**Finding the strain along [110] under uniaxial stress at which MgSiP2 (I-42d) attains a target transverse strain**

At what strain along [110] under uniaxial stress does the transverse strain of MgSiP2 (I-42d) come to -0.44 %, within 0.08 %? Calculations with AM05 in SIESTA 5.4.2 provide the answer. I could run the calculations only at the following settings: -2, -1, +1 and +2 %.

A first run at -1 % resulted in 0.40 %. The last result was too high, and because a crystal that is stretched in one direction usually shrinks across it, the following run used +2 %. It returned -0.86 %. A linear estimate from the last two results puts the target near +1.0 %. I used the closest available setting, +1 %, which gave -0.42 %. This meets the target: at +1 %, the value is -0.42 %. The search took three runs.